At which pressure does the lattice parameter a of AlGaIn2O6 (R3) reach 5.1673 Å, within 0.0030 Å? Calculations with MACE-MPA-0+D3(BJ) in MACE should answer this. Keep in mind that runs are restricted to 0, 2.5, 5, 7.5 and 10 GPa.

The search begins at 10 GPa, with a result of 5.1613 Å. The value so far is too low. Since pressure usually shortens the lattice parameters, the next setting to try is 5 GPa. It gives 5.1903 Å.

Since the target falls between 5 GPa and 10 GPa, we try 7.5 GPa, in between, and get 5.1753 Å. Between 7.5 GPa and 10 GPa there are no other settings, and the target of 5.1673 Å lies between their results. Neither result is within the tolerance, so no setting fits. The best we have is 10 GPa, giving 5.1613 Å. A linear estimate places the target near 8.9 GPa.